Problem: among 11 crystals that contain oxygen, find one with a band gap within 0.20 eV of 4.89 eV. Method: optB88-vdW+U, in VASP 6.6.1, calculating one candidate after another. A relaxation with PBEsol preceded these calculations and provided the crystal structures.

For each candidate, the mean atomic mass is known in advance. It is listed here.

| candidate | mean atomic mass (u) |
|---|---|
| Ca2Zn2SO3 (Pmm2) | 36.4 |
| Cd5CuO6 (P31m) | 60.1 |
| MgZnGe2O6 (R3) | 33.1 |
| InCuO2 (R-3m) | 52.6 |
| MgHf2ZnO6 (R3) | 54.3 |
| Gd4BiSbO4 (P4/mmm) | 102.4 |
| MgZnSn2O6 (R3) | 42.3 |
| MgCd5O6 (P31m) | 56.9 |
| MgZnSi2O6 (R3) | 24.2 |
| Pr2SeO2 (P-3m1) | 78.6 |
| HfTi2SiO8 (Pmmm) | 35.9 |

Among crystals that contain oxygen, a higher mean atomic mass mostly goes with a smaller band gap, according to earlier results. This helps us choose the next candidate.

Starting with Pr2SeO2, we find a band gap of 0.00 eV.

The result is below the target. The next candidate should have a lower mean atomic mass, so we take MgZnSi2O6 (24.2 u) and obtain 4.98 eV.

That matches the target of 4.89 eV, and the search is complete.